## Finding a crystal among crystals of space group Pmm2 that has the wanted band gap

The aim is to find, among 11 crystals of space group Pmm2, one with a band gap of 1.236 eV, within 0.100 eV. We calculate the band gap for one candidate at a time with PBE0 in VASP. For the structures, we relied on a prior relaxation with r2SCAN.

The mean atomic mass is already known for every candidate and is listed below.

```
candidate    mean atomic mass (u)
Ba2TiPbO6                      63
Ba3HfTi2O9                     55
MgCdTeSe                       86
Sr2ZrTiO6                      41
In3AsP2                        80
CdHgTeS                       118
MgMnTeSe                       71
Ba2ZrTiO6                      51
Sr2HfTiO6                      50
AlGa3Sb2As2                    79
Sr2HfPbO6                      66
```

The choice is guided by earlier results for crystals of space group Pmm2, where the band gap is mostly smaller when the mean atomic mass is higher.

The first candidate is MgCdTeSe, with a band gap of 2.657 eV. That is too high, so next comes a crystal with a higher mean atomic mass: CdHgTeS, at 118 u. It gives 1.222 eV. This crystal is the one we were after, and the search ends.